### BaHfAl6Ni4 (P6/mmm): the strain along [1-100] under uniaxial stress that gives a chosen volume per atom

The volume per atom of BaHfAl6Ni4 (P6/mmm) is to be brought to 16.127 Å³, within 0.010 Å³, by choosing the strain along [1-100] under uniaxial stress. The calculations use MACE with MACE-MPA-0. Calculations can be done at -3, -2, -1 and 0 % and at no other setting.

The first value, obtained at 0 %, is 16.268 Å³. It is known that stretching a crystal usually gives it more volume. With the current value too high, the search continues at -1 %, which yields 16.202 Å³.

By a linear estimate from the last two runs, the target lies at about -2.1 %. The next run is at -2 %, the nearest available setting, and gives 16.122 Å³. This is within the tolerance, and the search ends.